Which of 12 crystals that contain zirconium has a mean nearest-neighbour distance of 2.81 Å, within 0.03 Å? We calculate the mean nearest-neighbour distance candidate by candidate with r2SCAN in VASP.

The mean atomic mass is already known for every candidate. The table lists it:

| candidate | structure | mean atomic mass (u) |
|---|---|---|
| Sr3ZrSn2O9 | P4/mmm | 49.0 |
| ZrHfSn2O8 | P2_1 | 52.9 |
| ZrCo2Si2 | I4/mmm | 53.1 |
| ZrHfTiS6 | P3m1 | 56.7 |
| ZrPtSb2Cl2 | P2/m | 100.1 |
| Zr3NbO8 | Pmmm | 41.2 |
| Zr4Al3 | P6/mmm | 63.7 |
| Zr2Al2O7 | C2/m | 31.7 |
| ZrHfTi2N4 | I4/mmm | 52.7 |
| ZrSe | WC type | 85.1 |
| ZrTiNb4N6 | C2 | 49.6 |
| Zr4GeP7 | Pm | 54.5 |

Earlier results for crystals that contain zirconium show that those with a higher mean atomic mass mostly have a larger mean nearest-neighbour distance. This guides the choice of the next candidate.

1. For Zr4GeP7, the first candidate, we obtain a mean nearest-neighbour distance of 2.61 Å.
2. This is too low, so we take a crystal with a higher mean atomic mass next: Zr4Al3, whose mean atomic mass is 63.7 u. It gives 2.79 Å.

That is within the tolerance, so the search has found its crystal.